Using Quantum ESPRESSO with PBEsol, a series of runs for Al2Ga3N5 (Cm) was made to locate the share of Ga replaced by In that gives a formation energy of -0.890 eV/atom to within 0.030 eV/atom. At 0, 33.3, 66.7 and 100 %, and at no other setting, runs could be performed.

The first run, at 0 %, gives -0.951 eV/atom. At the outermost setting the value already fell short of the target, which leaves settings on one side only. Of these, 33.3 % is run next, with a result of -0.811 eV/atom. Between the adjacent settings 0 % and 33.3 % the results enclose -0.890 eV/atom without either lying within the tolerance. A linear estimate between them gives about 15 %. The closest of the computed results is -0.951 eV/atom, obtained for 0 %.